**Finding a crystal with a given minimum direct gap among crystals that contain lutetium**

Which of 12 crystals that contain lutetium has a minimum direct gap of 3.4 eV, within 0.2 eV? The minimum direct gap is calculated for one candidate at a time with PBE0@PBE in GPAW. All structures had first been relaxed with r2SCAN. The properties were then calculated with another method.

For every candidate, the mean atomic mass is already known. It is listed in the table below.

```
candidate         structure  mean atomic mass (u)
Lu3AsSe3                R3m                 119.5
LuYAl2O6              P-3m1                  41.4
KLuZr2O6               Pmm2                  49.3
Lu2Se3                 Immm                 117.4
LuTaO4                 P2/c                  70.0
LaLuO3     cubic perovskite                  72.4
LuAlO3                 Imma                  50.0
LuYO3                  P3m1                  62.4
LuYTa2O8                 C2                  62.8
La2LuAlO6              C2/m                  57.6
Lu2BeP2S              P-6m2                  75.5
LaLuSi2O7                C2                  43.8
```

For crystals that contain lutetium, earlier results give a useful rule: when the mean atomic mass is higher, the minimum direct gap is mostly smaller. The choice below follows this rule.

The first calculation is for LuYTa2O8 and gives 6.9 eV. This is too high, so the next candidate should have a higher mean atomic mass. We take Lu2Se3, whose mean atomic mass is 117.4 u. It gives 3.4 eV. This matches the target of 3.4 eV within the tolerance, so this crystal is the one we are looking for.